**Setting the pressure so that Ti7C3N4 (I4mm) has the required density**

The density of Ti7C3N4 (I4mm) is to be brought to 5.332 g/cm³, within 0.004 g/cm³, by choosing the pressure. Each run is a PBEsol calculation in VASP 6.6.1. Only 0, 1.5, 3 and 4.5 GPa may be used as settings for the runs.

Run 1 at 0 GPa: 5.304 g/cm³. So far the result is too low, and pressure raises the density. This points to 3 GPa, where we obtain 5.359 g/cm³. Linearly, the target would lie at about 1.5 GPa. The closest setting available is 1.5 GPa. It gives 5.332 g/cm³. That is close enough to the target, so we stop here.